### The Young's modulus of crystals that contain vanadium: a search for a given value

This search aimed to find, among 11 crystals that contain vanadium, one whose Young's modulus came within 9.0 GPa of 194.3 GPa. Each candidate was calculated in turn with PET-OMat-S using UPET 0.3.1.

Before the search, the volume per atom of every candidate was available from earlier work, and these values were tabulated as follows.

```json
[
  {"candidate": "HfVW", "structure": "Imma", "volume per atom (Å³)": 17.311},
  {"candidate": "VPdSiGe", "structure": "Pm", "volume per atom (Å³)": 15.166},
  {"candidate": "Sc2NbVAl4Sb4", "structure": "C222", "volume per atom (Å³)": 19.740},
  {"candidate": "TaNbVN3", "structure": "P3", "volume per atom (Å³)": 10.976},
  {"candidate": "VGaO3", "structure": "R32", "volume per atom (Å³)": 10.440},
  {"candidate": "Zr2VMn4W", "structure": "R-3m", "volume per atom (Å³)": 14.281},
  {"candidate": "TaNbVCN2", "structure": "Pm", "volume per atom (Å³)": 11.078},
  {"candidate": "VCu4O4", "structure": "I-4", "volume per atom (Å³)": 11.661},
  {"candidate": "V3Cu", "structure": "Pm-3n", "volume per atom (Å³)": 13.005},
  {"candidate": "TiVSi4", "structure": "P2/c", "volume per atom (Å³)": 13.470},
  {"candidate": "ZrVN2", "structure": "R-3m", "volume per atom (Å³)": 10.543}
]
```

Earlier results for crystals that contain vanadium showed that those with a larger volume per atom mostly had a lower Young's modulus, and this guided the choice of candidates. The search began with TaNbVCN2, which gave 350.2 GPa. The value exceeded the target, and VPdSiGe, whose volume per atom of 15.166 Å³ was larger, was calculated next. It gave 161.2 GPa. A straight line through the last two results placed the target at a volume per atom of about 14.450 Å³. Of the remaining candidates, Zr2VMn4W came nearest, with 14.281 Å³, and gave 174.7 GPa. The last two results, joined by a straight line, pointed to a volume per atom of about 12.996 Å³. The nearest remaining candidate, V3Cu with 13.005 Å³, gave 186.5 GPa. It was thus the crystal the search had aimed at, and no further candidates were examined.